Among 9 crystals of three elements, which one has a minimum direct gap of 2.076 eV, within 0.090 eV? PBEsol calculations in Quantum ESPRESSO are run for one candidate at a time.

Candidates and their known mean atomic mass:

```
candidate,structure,mean atomic mass (u)
NbCuO3,R3c,40.9
Au2GeS3,Fdd2,93.8
Na2CrO4,Cmcm,23.1
SrTiO3,P4/mbm,36.7
ZrSiS4,I4_1/amd,41.3
B4Sb3P,Cm,54.9
Li2PdS2,Immm,36.9
LiScO2,I4_1/amd,21.0
MgZn3O4,P-43m,35.6
```

For crystals of three elements, earlier results indicate that the minimum direct gap is mostly smaller where the mean atomic mass is higher. The search uses this to decide which candidate to try.

The search starts with B4Sb3P. The result is 0.564 eV.

Below the target. A lower mean atomic mass is needed, so Na2CrO4 comes next, with 23.1 u. Its result is 2.826 eV.

Linear estimate: a mean atomic mass of about 33.6 u. Nearest remaining candidate: MgZn3O4, with 35.6 u. Result: 1.278 eV.

The search ended without a match after three runs. The results so far and the search rule place the wanted mean atomic mass between 23.1 u and 35.6 u. None of the untried candidates falls in that range. The closest result was that of Na2CrO4, with 2.826 eV.